Screening crystals that contain sulfur for a target mean nearest-neighbour distance

The goal is a mean nearest-neighbour distance of 2.40 Å, within 0.02 Å, among 14 crystals that contain sulfur. The candidates are calculated one by one with r2SCAN in VASP.

Below, each candidate is shown with its mean atomic mass, known beforehand.

```
candidate,mean atomic mass (u)
YTlS2 (P6_3/mmc),89.4
Ba2SeS (P4/mmm),96.4
Zn3Be2Se4S (I-4m2),56.2
Ag3SCl2 (Immm),71.1
Cd4Hg2Se3S3 (P-3m1),98.7
WCS (C2/m),76.0
NbS (P6_3/mmc),62.5
ZrSnPb2S6 (Cm),81.7
Cs2Ta2Se3S3 (P3m1),96.1
Mg2AlAgS4 (Aem2),39.0
InCuSeS (I2_12_12_1),72.3
Cd4TeSe2S (Pmm2),95.9
Ni4Sb3S5 (R3),63.4
AgAsS (Pnma),71.6
```

The choice is guided by a pattern seen in earlier results for crystals that contain sulfur: a higher mean atomic mass mostly comes with a larger mean nearest-neighbour distance.

For Zn3Be2Se4S, the first candidate, the calculation yields 2.33 Å. Because the result is too low, we choose NbS next, whose mean atomic mass of 62.5 u is higher. Its value is 2.40 Å. This crystal therefore fulfils the search, which ends after two runs.